For SrCaTi2O6 (I-42m), the aim is to find the pressure at which the minimum direct gap comes to 2.801 eV, within 0.005 eV, using SCAN calculations in VASP 6.6.1. All calculations start from structures relaxed earlier with PBEsol. Only the settings 0, 2, 4 and 6 GPa were available for the runs.

At 0 GPa, the first run yields 2.697 eV. Because the opening run already used the outermost setting and came out too low, the search could move in one direction only. The next run used 2 GPa, with the result 2.736 eV.

The last two runs, joined by a straight line, place the target at about 5.3 GPa. At 6 GPa, the nearest setting to that, the result is 2.802 eV. The tolerance is satisfied at this point, which concludes the search.

The table below lists all runs described above, in the order in which they were carried out.

```
pressure (GPa)	minimum direct gap (eV)
0	2.697
2	2.736
6	2.802
```